The task is to find the share of S replaced by Sb at which FeS (P4/nmm) has a density of states near the Fermi level of 0.67 states/eV per atom, to within 0.01 states/eV per atom. I use rev-vdW-DF2 in VASP for the runs. The available settings are 0, 6.25, 12.5 and 25 %. I cannot run the calculation at any other value.

Starting at 0 %, I get 0.60 states/eV per atom. Run one was made at the extreme setting and fell short of the target. With the remaining settings all on one side, 12.5 % came next. Its result was 0.73 states/eV per atom. The straight line through the last two results crosses the target at about 6.7 %. At the nearest setting, 6.25 %, I get 0.67 states/eV per atom. This result is close enough to the target of 0.67 states/eV per atom, and I end the search after three runs.